We have 13 tantalum vacancies in crystals that contain nitrogen. We want one with a defect formation energy of 4.05 eV, give or take 0.10 eV. Each candidate is calculated in turn, using r2SCAN in VASP. From earlier calculations, we have the following values of outward shift of the neighbours.

\begin{tabular}{lrrr}
\hline
candidate & crystal structure & defect & mean outward shift of neighbours (Å) \\
\hline
Ta2WMoN4 & P3m1 & Ta vacancy (site 2 of 2), cell of 31 atoms & 0.015 \\
TaNb2N3 & P-6m2 & Ta vacancy, cell of 23 atoms & 0.081 \\
TaW2N3 & R32 & Ta vacancy, cell of 23 atoms & 0.053 \\
Ta3CN2 & Pmm2 & Ta vacancy (site 1 of 4), cell of 23 atoms & 0.160 \\
Ta4NbN5 & P-6m2 & Ta vacancy (site 2 of 2), cell of 39 atoms & 0.070 \\
TaNb2CN2 & P3m1 & Ta vacancy, cell of 23 atoms & 0.114 \\
TiTaCN & P4/mmm & Ta vacancy, cell of 31 atoms & 0.019 \\
TaNb3N4 & Pmm2 & Ta vacancy, cell of 31 atoms & 0.095 \\
Ta2Nb2CN3 & P3m1 & Ta vacancy (next to 6 N), cell of 31 atoms & 0.092 \\
TaWMo2N4 & P2/m & Ta vacancy, cell of 31 atoms & 0.004 \\
Ta3WN4 & P-6m2 & Ta vacancy (site 1 of 2), cell of 31 atoms & 0.064 \\
TaNbN2 & P-3m1 & Ta vacancy, cell of 35 atoms & 0.088 \\
TiTaNb2N4 & P3m1 & Ta vacancy, cell of 31 atoms & 0.089 \\
\hline
\end{tabular}

Among tantalum vacancies in crystals that contain nitrogen, a larger outward shift of the neighbours mostly goes with a higher defect formation energy. This guides our choice.

We start with the Ta vacancy in Ta3WN4. The result is 1.57 eV. To bring the value up, the next candidate has a larger outward shift of the neighbours: the Ta vacancy in TaNb2CN2 (0.114 Å). The result is 4.09 eV. This crystal meets the target, 4.05 eV, and we stop after two runs.